Control of the biaxial strain in the (0001) plane to set the Fermi velocity of NiPtTe2 (R3m)

The target is a Fermi velocity of 7.14 ×10⁵ m/s ± 0.02 ×10⁵ m/s for NiPtTe2 (R3m). The biaxial strain in the (0001) plane is varied and each setting is evaluated with AM05 in VASP. Structural relaxation was performed with PBEsol before the property calculations. Calculations are available only at the following settings: -1.6, -0.8, 0, +0.8 and +1.6 %.

Starting at -0.8 %, the calculation returns 7.05 ×10⁵ m/s. The result is below the target. A single run does not indicate the direction, so -1.6 % is tested next, giving 7.13 ×10⁵ m/s. With this result inside the tolerance, the search concludes after two runs.